Finding the biaxial strain in the (100) plane that gives Na3Li3I2Cl4 (P2/m) a target volume per atom

To find the biaxial strain in the (100) plane at which Na3Li3I2Cl4 (P2/m) has a volume per atom of 22.5 Å³ (within 0.1 Å³), I ran a series of PET-MAD-S 1.6+D3(BJ) calculations in UPET. Runs are possible at -3, -1.5, 0, +1.5 and +3 % and at no other settings.

At −1.5 %, the calculation gives 21.7 Å³. Because stretching a crystal usually gives it more volume, and the current value is too low, the appropriate next step is +1.5 %. The run there gives 22.5 Å³. This meets the target within the tolerance. The search is complete after two runs.